Here is how I searched 9 crystals that contain zirconium for a band gap of 1.052 eV, to within 0.100 eV. Each candidate was calculated separately with PBE in GPAW. I should mention that the geometries were relaxed beforehand with PBEsol. These are the candidates, each with its known mean atomic mass:

```
candidate   structure  mean atomic mass (u)
Ba3ZrPb2O9      P-3m1                  70.8
ZrSiO4       I4_1/amd                  30.6
ZrHf2C3        I4/mmm                  80.7
Zr2V3Ni          R-3m                  65.7
Zr2SnPb3O9         Pm                  71.1
Ba2ZrTiSe6      P-3m1                  88.8
Mg2ZrHfO6      P4/mmm                  41.4
ZrHf2NbO8        Pmm2                  55.8
ZrTiGe2O6      P4/mmm                  38.0
```

For crystals that contain zirconium, previous results suggest that a higher mean atomic mass tends to mean a smaller band gap, and I picked candidates accordingly.

For Zr2V3Ni, my first calculation, I got 0.000 eV. As the last result was too low, the search moved to a lower mean atomic mass and took ZrHf2NbO8 (55.8 u), giving 0.000 eV. That was too low. I tried Mg2ZrHfO6 next, with a mean atomic mass of 41.4 u, which is lower, and found 0.790 eV. A straight line through the last two results puts the target at a mean atomic mass of about 36.6 u. Of the crystals left, ZrTiGe2O6 comes nearest (38.0 u), and it gave 1.111 eV. So this one fits, and I did not need to look further.